We search 13 films that contain silicon for a crystal whose ionisation energy is 8.00 eV to within 0.20 eV. Each candidate is calculated separately with HSE06@PBE, using GPAW 26.7.0. All calculations start from structures previously relaxed with PBEsol.

From earlier calculations we already know the band gap of every candidate, as the following table shows.

| candidate | crystal structure | film | band gap (eV) |
|---|---|---|---|
| BaSiN2(001) | Cmce | 3.8 Å | 2.4 |
| MgSiO3(100) | C2/m | 5.2 Å | 4.7 |
| NaSi2N3(110) | Cmc2_1 | 4.8 Å | 3.9 |
| CaLi2SiO4(100) | I-42m | 12.6 Å | 5.6 |
| Si6As2N4O3(010) | – | 8 Å, As at the surface | 1.7 |
| Al2Si2O7(001) | C2/c | 4.4 Å | 5.6 |
| CsRbSiI5Br(010) | Imm2 | 4.0 Å | 1.9 |
| Lu2Si2O7(110) | C2/m | 15.8 Å | 6.0 |
| MgSiAs2(110) | I-42d | 10.5 Å | 1.6 |
| SnSiO4(010) | Cmmm | 9.7 Å | 3.0 |
| Y2HfSiO7(010) | Cm | 13.8 Å | 5.5 |
| SiGe2Sn(110) | I-42d | 10.3 Å, H-capped | 1.5 |
| SrSiN2(010) | P2_1/c | 7.3 Å | 3.0 |

Among films that contain silicon, a larger band gap has mostly gone with a higher ionisation energy in earlier results. This guides which candidate to try next.

We start with Al2Si2O7(001), which gives 7.67 eV. The result lies below the target, so we pick Lu2Si2O7(110), whose band gap of 6.0 eV is larger. Its result is 8.04 eV. With this result inside the tolerance, the search stops here, after two runs.